Here the share of Ga replaced by In is varied until the calculated formation energy of MgGa2O4 (spinel) lies within 0.01 eV/atom of -2.05 eV/atom. All runs use PBE in VASP. Calculations are limited to a fixed set of settings, namely 0, 25, 50, 75 and 100 %.

Starting at 0 %, the workflow obtains -2.13 eV/atom.

With the starting setting at the edge of what is available and its result below the target, the search can only proceed in one direction. It moves to 25 %, where the calculation returns -2.05 eV/atom. The result is within the tolerance, so the workflow accepts it and stops the search.